Consider 11 films that contain calcium. Using r2SCAN+rVV10 in the unnamed code, we calculate the surface energy candidate by candidate until one reaches 1.010 J/m² within 0.040 J/m².

For each candidate, the mean nearest-neighbour distance has been calculated before, and we gather these values in the table below.

\begin{tabular}{lrrr}
\hline
candidate & crystal structure & film & mean nearest-neighbour distance (Å) \\
\hline
Ca2SnO4(100) & Pbam & 8.6 Å & 2.1204 \\
SrCaCu2P2(11-20) & P-3m1 & 6.0 Å & 2.4750 \\
Sr2Ca2BiSbO(100) & I4mm & 11.9 Å & 2.7387 \\
Ca2PtO4(100) & Pbam & 11.4 Å & 2.0915 \\
CaClF(11-20) & P6\_3/mmc & 7.9 Å & 2.4072 \\
Ca3Ag3SbAs2(10-10) & P-62m & 18.7 Å & 2.8119 \\
BaSrCa2Sb2O(100) & I4mm & 4.8 Å & 2.7086 \\
Ca4As2O(100) & I4/mmm & 11.2 Å & 2.5464 \\
CaSnO3(11-20) & R-3 & 11.0 Å & 2.0761 \\
CaF2(110) & fluorite & 9.4 Å & 2.2956 \\
Ca2PbO4(010) & Pbam & 19.8 Å & 2.2047 \\
\hline
\end{tabular}

Earlier results for films that contain calcium show that mean nearest-neighbour distance and surface energy mostly move in opposite directions, so that a larger mean nearest-neighbour distance tends to go with a smaller value of surface energy. We use this to guide the choice among the candidates.

Beginning with Ca2PbO4(010), we find 1.404 J/m².

This is too high, so we turn to a crystal with a larger mean nearest-neighbour distance: SrCaCu2P2(11-20), whose mean nearest-neighbour distance is 2.4750 Å. It gives 1.324 J/m².

We are above the target and therefore move to a larger mean nearest-neighbour distance. For BaSrCa2Sb2O(100), at 2.7086 Å, we find 0.853 J/m².

From a linear estimate through the last two results, the target should lie at a mean nearest-neighbour distance near 2.6307 Å. Of the candidates still open, Ca4As2O(100) at 2.5464 Å is nearest. It gives 1.150 J/m².

Having completed four runs, we can state the outcome of the exercise. The rule of the search, read against the results obtained, requires a mean nearest-neighbour distance between 2.5464 Å and 2.7086 Å if the crystal is to reach 1.010 J/m². Since none of the remaining candidates has a mean nearest-neighbour distance in that range, the search stops here without a match, the nearest result being 1.150 J/m² for Ca4As2O(100).